Finding the strain along [001] under uniaxial stress that gives PdPb2 (I4/mcm) a desired uniaxial stress

Calculations with PBE in GPAW are used to determine the strain along [001] under uniaxial stress at which PdPb2 (I4/mcm) reaches a uniaxial stress of -1.096 GPa, allowing a deviation of 0.200 GPa. Calculations are available only at -3, -1.5, +1.5 and +3 %, so the answer can be given only in terms of these settings.

Starting at -3 %, the first run returns -2.466 GPa.

The present value is too low. Given that more stretching needs more tensile stress, the appropriate step is towards -1.5 %, and the run at that setting returned -1.149 GPa. Since this agrees with the target of -1.096 GPa within the tolerance, no further runs are needed.